**Tuning the density of Au4Ru (R-3m) by biaxial strain in the (0001) plane**

Using the unnamed code with PBE, we search for the biaxial strain in the (0001) plane giving Au4Ru (R-3m) a density of 17.023 g/cm³, within 0.020 g/cm³. The available settings are -0.75, 0, +0.75 and +1.5 %, and runs are limited to these.

Starting at 0 %, the calculation yields 17.232 g/cm³.

So far the result is too high. Given that stretching a crystal usually lowers its density, +1.5 % is the natural next step, and it gives 17.032 g/cm³.

The target of 17.023 g/cm³ is thus met within the tolerance after two runs.